### A search among crystals that contain germanium for a given maximum zone-centre phonon frequency without LO shift

This search covers 9 crystals that contain germanium. We seek a maximum zone-centre phonon frequency without LO shift of 832.7 cm⁻¹ within 30.0 cm⁻¹. Each candidate is calculated in turn with PET-MAD-S 1.6 in UPET. For each candidate, the bulk modulus is known from earlier calculations. The values are as follows.

```
candidate   structure  bulk modulus (GPa)
Ti2Pt2SiGe        R3m              168.34
Ge3Se2S         P-3m1               57.33
HfSi3Ge2C2       Pmm2              117.24
SiGeSn2          P3m1               54.21
HfGe2SnO8        Cmm2              223.49
PtGe4          P4/nbm               81.03
HgGeBi2          P3m1               38.90
InAu3Ge4        P-3m1               66.38
SiGe5N8          R-3m              244.04
```

In earlier results for crystals that contain germanium, a higher maximum zone-centre phonon frequency without LO shift mostly comes with a higher bulk modulus. Candidates are chosen with this in mind. The search begins with InAu3Ge4, which gives 174.6 cm⁻¹. Since this is too low, a crystal with a higher bulk modulus is taken next: SiGe5N8, with a bulk modulus of 244.04 GPa, which gives 871.2 cm⁻¹. The last two results suggest, by a linear estimate, a bulk modulus of about 234.22 GPa. HfGe2SnO8 is closest among those left, at 223.49 GPa. It yields 826.5 cm⁻¹. This is the crystal sought. In total, three runs were made.